**Which strain along [001] under uniaxial stress gives Zr3HfO8 (Pmm2) the required density**

PET-MAD-S 1.6 calculations in UPET 0.3.1 locate the strain along [001] under uniaxial stress that gives Zr3HfO8 (Pmm2) a density of 7.12 g/cm³, within 0.01 g/cm³. The setup permits calculations at 0, +1, +2 and +3 % and at no other settings.

We start at 0 % and obtain 7.14 g/cm³. The current result is too high, and stretching a crystal usually lowers its density. The search therefore tries +2 % next and obtains 7.02 g/cm³. The target lies between the results at 0 % and +2 %, so the next run uses +1 %, between them. It gives 7.08 g/cm³. The search ends without a match. Settings 0 % and +1 % are neighbours and bracket the target of 7.12 g/cm³, yet both results fall outside the tolerance. Setting 0 % comes closest with 7.14 g/cm³. Linear interpolation between the two places the target at about +0.3 %.

The table below gives the full sequence of runs, in the order in which we made them.

```json
[
  {"strain (%)": 0, "density (g/cm³)": 7.14},
  {"strain (%)": 2, "density (g/cm³)": 7.02},
  {"strain (%)": 1, "density (g/cm³)": 7.08}
]
```